I want to find which of 11 crystals that contain germanium has a volume per atom of 16.587 Å³, within 0.600 Å³. I calculate the volume per atom one candidate at a time with r2SCAN in VASP 6.6.1.

The candidates and their mean atomic masses, which are already known:

```
candidate,mean atomic mass (u)
TaCo6Ge6 (P6/mmm),75
GePb6C5 (Pmm2),115
HfGe2Sn (R3m),111
MgCdGe2O4 (Pm),43
Co3RuSi3Ge (R3),54
GeSn3 (I-42d),107
Ge12SnC3 (Pm),64
Mg2Ge2Te3SeS2 (Cm),72
CdCu2GeSe4 (I-42m),79
Ca2PtGe3 (P6/mmm),82
Ti2Ag2SiGe (Pmn2_1),69
```

Earlier results for crystals that contain germanium show that those with a higher mean atomic mass mostly have a larger volume per atom. I use this to guide the choice.

Starting with HfGe2Sn, I obtain a volume per atom of 28.567 Å³. That is too high, so I take a crystal with a lower mean atomic mass: Ti2Ag2SiGe, with 69 u. It gives 16.216 Å³. This crystal meets the target within the tolerance, and I stopped after two runs.